We ask which of 10 crystals that contain molybdenum has a formation energy of −0.3793 eV/atom, within 0.0300 eV/atom. The formation energy is calculated with PBE+D3(BJ) in GPAW 26.7.0, one candidate at a time. The mean nearest-neighbour distance of every candidate is already known from earlier calculations and is collected below.

| candidate | structure | mean nearest-neighbour distance (Å) |
|---|---|---|
| W3MoTe2Se4S2 | Pm | 2.5011 |
| VMoTe2S2 | P3m1 | 2.4850 |
| Mo2Te2SeS | P3m1 | 2.5819 |
| W3MoSe2S6 | P3m1 | 2.4279 |
| VMoSe2S2 | P-6m2 | 2.4386 |
| HfMoS4 | Pm | 2.4442 |
| Ti3MoS8 | P-6m2 | 2.4172 |
| MoTeSe | Pmn2_1 | 2.6024 |
| ReMoTe4 | P-6m2 | 2.7000 |
| NbMoS4 | Pmmn | 2.4157 |

Within crystals that contain molybdenum, earlier results link a larger mean nearest-neighbour distance to a higher formation energy in most cases, which offers a guide for the search.

A first calculation on Mo2Te2SeS yields −0.5217 eV/atom. As the value is too low, the next candidate should have a larger mean nearest-neighbour distance. For MoTeSe, with 2.6024 Å, the calculation gives −0.3990 eV/atom. The search thus ends with this crystal, which matches the target of −0.3793 eV/atom within the tolerance. In total it took two runs.